The strain along [111] under uniaxial stress at which GaAs (zinc blende) reaches a chosen maximum zone-centre phonon frequency without LO shift

The task is to find the strain along [111] under uniaxial stress at which the maximum zone-centre phonon frequency without LO shift of GaAs (zinc blende) reaches 221.59 cm⁻¹, within 1.00 cm⁻¹. We answer it with GFN1-xTB calculations in tblite. Calculations are available only at -4.5, -3, -1.5 and 0 %, so the answer has to be chosen from among these settings.

The first run, at 0 %, gives 212.59 cm⁻¹. We started at one end of the available settings, and the value there is too low. Only the settings on the opposite side can help, so the next run uses −3 % and yields 228.89 cm⁻¹.

A straight line through the last two runs reaches the target at about −1.7 %. The nearest available setting is −1.5 %, which gives 220.97 cm⁻¹. That is close enough to the target, and the search is complete after three runs.